We sought the biaxial strain in the (001) plane at which the density of Mg2ZnO3 (Immm) reaches 4.641 g/cm³ within 0.020 g/cm³, using PBEsol calculations in SIESTA. Calculations are available only at the following settings: 0, +1.5, +3 and +4.5 %.

We began at 0 %, which yields 4.701 g/cm³. Because stretching a crystal usually lowers its density, a value that is too high indicates on which side the target lies. The next run was therefore made at +3 % and yielded 4.495 g/cm³. A straight line through the last two runs reaches the target at about +0.9 %. The nearest available setting, +1.5 %, gives 4.597 g/cm³. Between the neighbouring settings 0 % and +1.5 %, the computed values enclose the target of 4.641 g/cm³, yet both lie outside the tolerance. The best available result is therefore that of +1.5 %, 4.597 g/cm³. On linear interpolation, the target would be reached at approximately +0.9 %.